We looked for a crystal with a mean nearest-neighbour distance of 2.1240 Å, within 0.0200 Å, among 13 crystals that contain gallium. Each candidate was calculated in turn with r2SCAN+D4 in VASP.

Already known for all candidates was the mean atomic mass, as shown in the following table.

```
candidate	mean atomic mass (u)
Al2GaInSb4 (P-4m2)	91
Ga2PN (P-4m2)	46
GaSb (R-3m)	96
Ga2SeS (P6_3mc)	63
GaAlSb2 (P-4m2)	85
GaInS2 (P6_3mc)	62
GaAlN2 (P3m1)	31
GaBSb2 (P-4m2)	81
GaInSb2 (P3m1)	107
GaAlAs2 (P-4m2)	62
GaInAg2Te4 (Fmm2)	114
Ca3Ga (Fm-3m)	47
GaAlAs2 (P3m1)	62
```

Earlier results for crystals that contain gallium had shown that those with a higher mean atomic mass mostly had a larger mean nearest-neighbour distance, and this guided the choice.

A first calculation, for GaSb, gave a mean nearest-neighbour distance of 2.5541 Å.

The result exceeded the target, and a candidate with a lower mean atomic mass was chosen, Ga2SeS at 63 u. This gave 2.3937 Å.

The value lay above the target. The next candidate therefore had a lower mean atomic mass: Ga2PN, with 46 u, which gave 2.1198 Å.

It was thus the crystal that had been looked for, with a result matching the target of 2.1240 Å.